### Picking out one of the crystals of space group Imm2 that contain phosphorus by its Young's modulus

Which of 9 crystals of space group Imm2 that contain phosphorus has a Young's modulus of 136 GPa, within 3 GPa? We calculate the Young's modulus with PET-OMAD-S in UPET, one candidate at a time.

Earlier calculations give the formation energy of each candidate:

```
candidate  formation energy (eV/atom)
Ga3In2P5                       -0.306
Al2GaP2N                       -0.576
Al3Sb2P                        -0.237
Nb2AsP                         -0.917
Al2BAsP2                       -0.329
AlIn2Sb2P                      -0.123
In5Sb2P3                       -0.123
Al2BAs2P                       -0.212
Al3SbAsP                       -0.335
```

Among crystals of space group Imm2 that contain phosphorus, a higher formation energy mostly goes with a lower Young's modulus, according to earlier results. This guides our next pick.

We begin the search with In5Sb2P3 and obtain 63 GPa. Since the value lies below the target, we move to a lower formation energy and take Al2GaP2N, at -0.576 eV/atom. It yields 138 GPa. With this crystal the search is complete after two runs, since it is the one we are looking for.